Tuning the mean nearest-neighbour distance of Ba (bcc) by share of Ba replaced by Cs

At which share of Ba replaced by Cs does the mean nearest-neighbour distance of Ba (bcc) equal 4.922 Å, within 0.050 Å? The question is answered by PBEsol calculations in GPAW 26.7.0. The setting can take only the values 0, 25, 50, 75 and 100 %, and no others are available for calculation.

The initial run is made at 0 % and gives 4.240 Å. The value from the first run was too low, and that run already used an extreme setting. So the search can only go one way. 50 % comes next and gives 4.624 Å.

Drawing a straight line through the two latest results gives about 89 % for the target. The run is made at 100 %, the nearest available setting, and yields 5.200 Å. A straight line through the last two runs reaches the target at about 76 %. The nearest available setting, 75 %, gives 4.906 Å. This satisfies the tolerance. In total the search comprised four runs.

All calculations described above are summarized below in chronological order.

```
share replaced (%)  mean nearest-neighbour distance (Å)
0                                                 4.240
50                                                4.624
100                                               5.200
75                                                4.906
```